## Determination of the pressure that gives MnBi (NiAs type) a specified lattice parameter a

To establish the pressure that gives MnBi (NiAs type) a lattice parameter a of 4.1878 Å, within 0.0050 Å, a series of PBEsol calculations is run in VASP. Calculations are available only at 0, 1.5, 3, 4.5 and 6 GPa.

Initially, a run is made at 4.5 GPa. It returns 4.1373 Å. Pressure usually shortens the lattice parameters, as is known. As the value so far is too low, the search continues with 1.5 GPa, which produces 4.1909 Å. This is within the tolerance of the target, and the search ends here. If interpolated between the runs, a value of exactly 4.1878 Å is obtained at approximately 1.67 GPa.